# Finding the strain along [001] under uniaxial stress that gives Si4Ge5Sn (Cm) a chosen density

At what strain along [001] under uniaxial stress does the density of Si4Ge5Sn (Cm) come to 4.188 g/cm³, within 0.006 g/cm³? Calculations with SevenNet-l3i5 in SevenNet 0.13.0 answer this. The available settings are limited to 0, +1.5, +3 and +4.5 %.

Our first try is at +1.5 %, which gives 4.231 g/cm³. Our current value is too high, and stretching a crystal usually lowers its density. The search therefore moves to +3 %, which gives 4.201 g/cm³.

The change helped but fell short, so we continue in the same direction to +4.5 %, which yields 4.170 g/cm³. The search ends without a match. The target of 4.188 g/cm³ falls between the results of the neighbouring settings +3 % and +4.5 %, yet both miss it by more than the tolerance. Of the two, +3 % comes closest with 4.201 g/cm³. Drawing a straight line between them puts the target at about +3.6 %.